I searched for the strain along [1-100] under uniaxial stress at which the mean nearest-neighbour distance of AlGaO3 (R3m) comes to 1.8528 Å, with a tolerance of 0.0008 Å, running PBE+D3(BJ) in VASP. Keep in mind that I can only compute at -3, -2, -1 and 0 %.

I started at -3 % and got 1.8424 Å. So far the value is too low. We know that stretching a crystal usually moves its atoms apart, so the next setting I tried was -1 %. It gave 1.8530 Å. That meets the target within the tolerance, after two runs.